### Searching among crystals of two elements for a crystal with a chosen band gap

Which of 8 crystals of two elements has a band gap of 0.89 eV, to within 0.08 eV? The band gap is calculated for one candidate after another with HSE03 in VASP. The crystal structures used here had been relaxed beforehand with r2SCAN. The mean atomic mass is already known for each candidate and is listed below.

\begin{tabular}{lrr}
\hline
candidate & structure & mean atomic mass (u) \\
\hline
Ag2Te & P2\_1/c & 114.45 \\
TaTe4 & P4/mcc & 138.27 \\
Si7Ge9 & Cm & 53.14 \\
AlP & zinc blende & 28.98 \\
Na2Se3 & Cmc2\_1 & 56.58 \\
TaP4 & P4/mmm & 60.97 \\
TiO2 & Pnma & 26.62 \\
Si5Sn3 & P-43m & 62.07 \\
\hline
\end{tabular}

Guiding the choice is a rule from earlier results for crystals of two elements: as mean atomic mass rises, band gap mostly falls.

The first candidate is Ag2Te, with a band gap of 0.00 eV. Since the result is too low, Si5Sn3 is chosen next for its lower mean atomic mass of 62.07 u, and it gives 0.88 eV. The search is complete after two runs, since this crystal meets the target.